For PbTe (rock salt), we searched for the isotropic strain yielding a band gap of 0.93 eV within 0.03 eV, with each run calculated at the PBE level in the unnamed code. Runs can be carried out only at -4.29, 0, +2.63 and +5.36 %, with no intermediate settings.

Starting at 0 %, we obtain 0.83 eV. This falls below the target, so a second run at +5.36 % was needed to see which way to proceed, and it gives 1.03 eV. According to a linear estimate from the last two runs, the target is reached at about +2.7 %. At +2.63 %, the closest available setting, we find 0.95 eV. The value is within the tolerance, which ends the search.

All runs described above are summarised below, listed in the sequence in which they were performed.

```
strain (%)  band gap (eV)
0                    0.83
5.36                 1.03
2.63                 0.95
```